## Finding the pressure that gives Si3N4 (P6_3/m) the wanted minimum direct gap

For Si3N4 (P6_3/m), which pressure gives a minimum direct gap of 4.547 eV within 0.009 eV? Calculations with WC in GPAW answer this. Structures were not relaxed in these runs. They had been relaxed earlier with r2SCAN. The run grid is fixed at 0, 5, 10 and 15 GPa. Points between these settings cannot be run.

Start at 0 GPa. Result: 4.421 eV. Run one was made at an extreme setting and came out too low. That leaves settings on one side only. 5 GPa is next, with a result of 4.489 eV. By a straight line through the last two results, the target lies at about 9.3 GPa. Closest setting: 10 GPa. It gives 4.551 eV. The result is close enough to 4.547 eV. The search ends here, after three runs.